Finding the biaxial strain in its plane that gives ZrHfS4 (single layer) a chosen minimum direct gap

We want to know at which biaxial strain in its plane the minimum direct gap of ZrHfS4 (single layer) reaches 1.38 eV, within 0.03 eV. We answer this with PBEsol calculations in VASP. Runs are available at 0, +1.5, +3 and +6 % and at no other settings.

We begin at 0 % and obtain 1.03 eV.

With the starting setting at the edge of what is available and its result below the target, the search can only proceed in one direction. It moves to +1.5 %, where the calculation returns 1.21 eV.

Fitting a straight line through the last two runs, we expect the target near +2.9 %. The closest setting available is +3 %, and there the result is 1.37 eV.

With this result inside the tolerance, we stop after three runs.